Exercise: find the biaxial strain in the (10-10) plane for which the mean nearest-neighbour distance of BaSi2 (CdI2 type) equals 2.719 Å to within 0.001 Å. We use r2SCAN, as implemented in VASP 6.6.1. The calculations are limited to the settings -1.5, -0.75, 0, +0.75 and +1.5 %.

Start with a run at 0 %. This gives 2.731 Å. Physics helps here: stretching a crystal usually moves its atoms apart. The current value is too high. So we move to -1.5 %. Its result is 2.708 Å. A linear estimate from the last two runs gives about -0.78 %. The nearest setting we can use is -0.75 %. There the value is 2.719 Å. The tolerance is met. The search took three runs.

The table that follows repeats each run described above. The runs are given in the order in which they were made.

| strain (%) | mean nearest-neighbour distance (Å) |
|---|---|
| 0 | 2.731 |
| -1.5 | 2.708 |
| -0.75 | 2.719 |